Using PBE in VASP, we look for the biaxial strain in the (001) plane that gives Hf5TaN6 (Amm2) a density of 14.08 g/cm³, within 0.03 g/cm³. For this question the available settings are -1.6, -0.8, 0, +0.8 and +1.6 %, and the answer must be drawn from among them.

Starting at +0.8 %, we find 13.76 g/cm³. It helps here to recall that stretching a crystal usually lowers its density. The value obtained so far is too low, so the next run uses −0.8 %, on the side this indicates, and yields 14.09 g/cm³. The result meets the target of 14.08 g/cm³ within the tolerance, which ends the search after two runs.